The goal here is to find, among 12 films that contain lithium, a crystal with an electron affinity of 6.1 eV, within 0.2 eV. Each candidate is calculated separately with PBEsol in ABINIT. The band gap of each candidate is known from earlier calculations and is listed below.

```
candidate         crystal structure    film  band gap (eV)
Li2NbBiO6(11-20)                R-3   7.8 Å            1.0
LiGaO2(001)                P4_12_12   9.6 Å            2.7
Li2Se(111)             antifluorite   6.9 Å            3.2
Li3N(10-10)                  P6/mmm  12.5 Å            0.9
LiAuF6(10-10)                   R-3   5.8 Å            0.7
LiNbO3(11-20)                   R3c   5.1 Å            3.6
LiAgSe(100)                    P2_1   8.2 Å            1.6
LiAlS2(11-20)                  P3m1  11.3 Å            2.4
LiI(001)                  rock salt   8.9 Å            4.3
Li2Te(111)             antifluorite  14.9 Å            2.6
LiAlO2(001)                P4_12_12   7.8 Å            3.8
LiF(001)                  rock salt  16.0 Å            7.0
```

We can narrow the search with a trend seen in earlier results for films that contain lithium: those with a larger band gap mostly have a smaller electron affinity.

1. The first candidate is LiGaO2(001), with an electron affinity of 3.7 eV.
2. That is too low. Moving to a smaller band gap, we take LiAuF6(10-10), whose band gap is 0.7 eV. Its result is 7.6 eV.
3. Drawing a straight line through the previous two points, the target should be near a band gap of 1.5 eV. The nearest remaining candidate is LiAgSe(100), at 1.6 eV, which gives 3.5 eV.
4. The linear estimate from the last two results is a band gap of about 1.0 eV. The closest remaining candidate is Li2NbBiO6(11-20), with 1.0 eV, and it yields 6.0 eV.

The search ends here, as this crystal matches what we were looking for.